The target is a band gap of 3.489 eV for NaInS2 (R-3m), with a tolerance of 0.004 eV. The biaxial strain in the (0001) plane is varied between runs, each calculated with GLLB-SC in GPAW 26.7.0. Before these calculations, the structures were relaxed with PBE. At settings other than -1.2, 0, +1.2 and +2.4 %, no runs could be done.

The calculation at 0 % serves as a starting point and gives 3.441 eV. Being too low, the result calls for a change of setting whose direction is not yet known. The run at +2.4 % gives 3.490 eV. This lies within the tolerance, and the search ends after two runs. Interpolation between the runs places a value of exactly 3.489 eV at about +2.35 %.